### Crystals that contain hydrogen with a desired band gap

Using CP2K with PBE+D3(BJ), we screen 12 crystals that contain hydrogen one by one for a band gap of 5.05 eV within 0.20 eV.

Each candidate's formation energy, taken from earlier calculations, is listed in the table.

```
candidate,structure,formation energy (eV/atom)
NaLiH8C6N6O8,P1,-0.8849
Ba2SnPbH8,P4mm,-0.1717
NaMgHI2,P2/m,-0.9502
KH,rock salt,-0.2756
SrCaH4,Pmn2_1,-0.6312
AlHO2,Pmmn,-2.2995
CsSbH2O4,P2_1,-1.1831
Cd5Ge3H,I4/mcm,0.2335
Cs5KTe2H2,I4/mmm,-0.7167
Ca5Ge3H,I4/mcm,-0.6852
LiH4C3N3O4,P-1,-0.8937
AlHO2,Pmn2_1,-2.3475
```

Guided by earlier results, in which crystals that contain hydrogen with a higher formation energy mostly show a smaller band gap, the search proceeds accordingly.

We start with Ba2SnPbH8, whose band gap comes out as 0.16 eV.

The value is too low. AlHO2 (Pmmn), with a lower formation energy (-2.2995 eV/atom), gives 5.10 eV.

This crystal fulfils the requirement, and the search is complete after two runs.